At what share of C replaced by N does HfC (rock salt) have a mean nearest-neighbour distance of 2.31 Å, within 0.01 Å? This is determined by calculation, using PET-OMAD-S in UPET. The settings that can be calculated are 0, 25, 50, 75 and 100 %. Values in between cannot be run.

The initial run was made at 50 % and gave 2.28 Å. This is too low, and a single run does not show which way to go, so a second run was made at 0 %. It gives 2.31 Å. This is within tolerance of the target, so the search ends after two runs.